## AlGa5N6 (Cm): the biaxial strain in the (001) plane that gives a chosen volume per atom

The volume per atom of AlGa5N6 (Cm) should reach 11.027 Å³ within 0.030 Å³. The biaxial strain in the (001) plane is varied to find the point. Method: SevenNet-l3i5, program: SevenNet 0.13.0. Calculations can be done for -3.6, -2.4, -1.2 and 0 % and for no other settings.

Starting point: 0 %. Result: 11.540 Å³.

The value so far is too high. It is known that stretching a crystal usually gives it more volume. So the next setting is -1.2 %. It gives 11.371 Å³.

By a straight line through the last two results, the target lies near -3.6 %. -3.6 % is the closest setting available. It yields 11.023 Å³.

This is close enough. The search is complete after three runs.